## Target film height for ZrHf3Te4Se4 (single layer): search over biaxial strain in its plane

For ZrHf3Te4Se4 (single layer), the biaxial strain in its plane giving a film height of 3.315 Å within 0.010 Å is located by calculations with PBE in VASP 6.6.1. Calculations are available only at the following settings: -3, -1.5, 0, +1.5 and +3 %.

Starting at 0 %, the calculation returns 3.364 Å. The value is too high. One run does not indicate the direction, so a second run follows at +1.5 %, giving 3.308 Å. The run at +1.5 % gives 3.308 Å, which meets the target of 3.315 Å. The search took two runs. An interpolation between runs places exactly 3.315 Å at about +1.31 %.